## Screening of crystals that contain gallium for a target band gap

Among 13 crystals that contain gallium, a crystal with a band gap of 0.437 eV, within 0.050 eV, was sought. The band gap was calculated for one candidate at a time with r2SCAN in VASP 6.6.1. Atomic positions and cell parameters were taken from earlier relaxations with LDA.

Known values of the mean atomic mass for the candidates are as follows.

```
candidate,mean atomic mass (u)
Cs4VGaP4 (I222),77.62
GaAlSb2 (Cm),85.06
GaSiGe2 (P2),60.77
GaAlAs2 (P3m1),61.64
Ga2InSbAs2 (P3m1),87.64
Ga3In2AuAs6 (P3m1),90.44
AlGa5AsP5 (Cm),50.45
AlGaO3 (C2/m),28.94
Sc4GaCuO8 (F-43m),31.51
GaInSb2 (P3m1),107.02
Ga3In2AuSb6 (P3m1),113.86
Ga2In2As3P (R3m),78.10
Al4GaCuO8 (F-43m),26.37
```

The choice of candidates relied on earlier results for crystals that contain gallium, in which the band gap is mostly smaller where the mean atomic mass is higher.

The first candidate is Ga2In2As3P, with a band gap of 0.347 eV. To raise the result, a candidate with a lower mean atomic mass was selected: Cs4VGaP4, with 77.62 u. It gives 0.450 eV. The result matches the target of 0.437 eV within the tolerance, so this is the crystal sought.